Among 17 crystals that contain zirconium, one with an effective hole mass of 2.64 mₑ, within 0.09 mₑ, was sought. Candidates were calculated one after another with LDA, using GPAW. The band gap of each candidate, known from earlier calculations, was as follows.

| candidate | structure | band gap (eV) |
|---|---|---|
| ZrTiO4 | I-4m2 | 2.3 |
| Ba2ZrTiO6 | Fm-3m | 2.4 |
| ZrHfSn2S8 | P3m1 | 0.8 |
| Zr3Si5C8 | P-4 | 0.3 |
| ZrGeSn2O8 | Cmm2 | 2.1 |
| Ca2ZrPbO6 | P4/mmm | 2.4 |
| Ba2ZrSi2O8 | P4bm | 4.3 |
| Zr3Si3N8 | R3 | 2.4 |
| KBaZrNbO6 | F-43m | 2.3 |
| ZrSiC2 | P6_3mc | 0.8 |
| ZrSiO4 | I-4m2 | 3.5 |
| BaZr2PbO6 | Cmmm | 3.1 |
| Ba4ZrHfSi4O16 | P4 | 4.3 |
| ZrHfNi2Sn2 | R3m | 0.5 |
| Zr3HfPb4S12 | Pm | 0.9 |
| ZrRhAs | half-Heusler | 1.4 |
| ZrGeO4 | Cmmm | 1.4 |

For crystals that contain zirconium, earlier results indicated that the effective hole mass was mostly larger where the band gap was larger. This rule guided the search.

The calculation for BaZr2PbO6, the starting candidate, gave 0.53 mₑ. The value lay below the target, so Ba2ZrSi2O8, with a larger band gap (4.3 eV), followed. It gave 2.62 mₑ. After two runs, Ba2ZrSi2O8 gave 2.62 mₑ, which met the target.